Calculations with PET-MAD-S 1.6+D3(BJ) in UPET 0.3.1 determine the minimum optical phonon frequency of 12 crystals that contain palladium, one at a time, until one comes to 39.7 cm⁻¹, within 7.0 cm⁻¹.

For each candidate, the mean atomic mass is known in advance:

| candidate | structure | mean atomic mass (u) |
|---|---|---|
| LiHfAlPd | F-43m | 80 |
| LiZrAlPd | F-43m | 58 |
| Cs2PdBr6 | Fm-3m | 95 |
| LiTiAlPd | F-43m | 47 |
| Cs2PdCl6 | Fm-3m | 65 |
| Cs2PdI6 | Fm-3m | 126 |
| Cs2PdF6 | Fm-3m | 54 |
| PdO | P4_2/mmc | 61 |
| PdPt3S8 | R-3m | 79 |
| HfPdSi | Pnma | 104 |
| PdPtTe4 | P2_1/c | 135 |
| PdO2 | CdI2 type | 46 |

The choice among crystals that contain palladium is guided by earlier results. Within crystals that contain palladium, a higher mean atomic mass mostly comes with a lower minimum optical phonon frequency.

The search starts with PdO2, which gives 502.4 cm⁻¹.

With the value too high, the next candidate is PdPtTe4, with a higher mean atomic mass (135 u). It yields 39.0 cm⁻¹.

The search ends with this crystal, which meets the target of 39.7 cm⁻¹ after two runs.